### Which of the crystals of space group P-3m1 has the desired longitudinal speed of sound?

Which of 10 crystals of space group P-3m1 has a longitudinal speed of sound of 3.8 km/s, within 0.2 km/s? To find out, the longitudinal speed of sound is calculated for one candidate at a time with PBEsol in VASP.

The following table gives the known mean atomic mass of each candidate.

| candidate | mean atomic mass (u) |
|---|---|
| BaCaLi2As2 | 56.9 |
| NiCu2Ag | 73.4 |
| Sc3C2F | 29.6 |
| BaMgAg2P2O8 | 40.5 |
| CuAuGe2 | 101.4 |
| LaScAl2O6 | 33.4 |
| Sc3Ag2Ir | 90.5 |
| ZrSi2N3 | 31.6 |
| KIrS2 | 73.9 |
| CuAuSn2 | 124.5 |

Since earlier results for crystals of space group P-3m1 show that a higher mean atomic mass mostly goes with a lower longitudinal speed of sound, the mean atomic mass of each candidate serves as a guide in choosing which one to try. Taking Sc3Ag2Ir first, we obtain 4.5 km/s. That result is too high, so a crystal with a higher mean atomic mass comes next: CuAuGe2, whose mean atomic mass is 101.4 u. It gives 3.8 km/s. This crystal is therefore the one the search was looking for.